For GaAlP2 (P3m1), the strain along [0001] under uniaxial stress giving a volume per atom of 20.66 Å³ (within 0.02 Å³) is determined by PBE calculations in VASP. Only the settings -1.6, -0.8, 0, +0.8 and +1.6 % are accessible to the calculations.

The run at 0 % comes first and gives 20.86 Å³. As the value is too high and stretching a crystal usually gives it more volume, the next run uses −0.8 %. The result is 20.76 Å³. A straight line through the last two runs reaches the target at about −1.60 %. The nearest available setting, −1.6 %, gives 20.65 Å³. The result is within tolerance, which ends the search after three runs.